The goal is a mean nearest-neighbour distance of 2.229 Å, with a tolerance of 0.030 Å, among 11 crystals of four elements. We work through them one by one with PET-OMAD-S calculations in UPET 0.3.1.

The table gives the mean atomic mass for each candidate, which we have already.

```
candidate   structure  mean atomic mass (u)
Hf2SnPbO6      P4/mmm                 77.89
Li2MoGeO6         R-3                 27.85
Nb2FeRuSb2      P-4m2                 97.71
NiCu4Ag2Pt     P4/mmm                 90.46
SrCaZr2O6      P4/mmm                 40.61
CaSiBN         P4/nmm                 23.25
TaNbVC2           R3m                 69.76
SrMg2AsP         P4mm                 48.43
TaW4CN4         P-6m2                 98.43
Li2TaVO6           R3                 34.18
Zr2TiNbSi4         Pm                 54.45
```

For crystals of four elements, the mean atomic mass and the mean nearest-neighbour distance have mostly risen together in earlier results: a higher mean atomic mass, a larger mean nearest-neighbour distance. That tells us where to look next.

So we try NiCu4Ag2Pt first, and the mean nearest-neighbour distance is 2.555 Å. Since that's too high, we look for a lower mean atomic mass. For Zr2TiNbSi4 the mean atomic mass is 54.45 u, and the result is 2.532 Å. We're over the target, so the next candidate should have a lower mean atomic mass. CaSiBN has 23.25 u, and it comes out at 1.849 Å. A linear estimate from the last two results points to a mean atomic mass of roughly 40.61 u. So we take SrCaZr2O6, whose mean atomic mass is 40.61 u, and get 2.220 Å. This is close enough to the target of 2.229 Å, so the search can stop with this crystal.